### Finding the share of S replaced by Se that gives SrS (rock salt) a target band gap

At what share of S replaced by Se does SrS (rock salt) reach a band gap of 2.44 eV, to within 0.01 eV? To find out, we run PBE calculations in FLEUR at several settings. The set of settings that can be run is fixed to 0, 25, 50, 75 and 100 %.

Our first setting is 0 %, which gives 2.52 eV. With the first run at the end of the range already too high, every remaining candidate lies on one side. The workflow picks 25 % and obtains 2.45 eV. This is within the tolerance of the target, so the search stops here.